**Finding a wanted density among crystals that contain silicon**

The aim is to find which of 9 crystals that contain silicon has a density of 5.212 g/cm³, within 0.200 g/cm³. The density is calculated with SevenNet-l3i5 in SevenNet 0.13.0, one candidate at a time. The following table gives the known mean atomic mass of every candidate.

\begin{tabular}{lrr}
\hline
candidate & structure & mean atomic mass (u) \\
\hline
SiGePbS6 & P2 & 55.6 \\
NbSiO4 & Cmmm & 30.8 \\
CeYCu4Si2Ge2 & P4mm & 68.5 \\
MnCoNiSi & F-43m & 50.2 \\
Si3GeO8 & P3 & 23.7 \\
Ta2NbSi6 & C222 & 69.3 \\
SiGe2Pb & P-4m2 & 95.1 \\
Cd2Si2Sb3As & C2 & 90.1 \\
Si7C & Cm & 26.1 \\
\hline
\end{tabular}

Earlier results for crystals that contain silicon indicate that the mean atomic mass and the density mostly rise together. Candidates with a higher mean atomic mass are therefore expected to have a higher density. Starting with Si7C, the search obtains a density of 2.451 g/cm³. The value falls short of the target. The next choice is SiGePbS6, which has a higher mean atomic mass of 55.6 u, and the calculation gives 2.753 g/cm³. Since the result is below the target, a crystal with a higher mean atomic mass is chosen next. This is Cd2Si2Sb3As, whose mean atomic mass is 90.1 u, and its result is 5.053 g/cm³. This is close enough to the target of 5.212 g/cm³, and the search among the crystals ends here.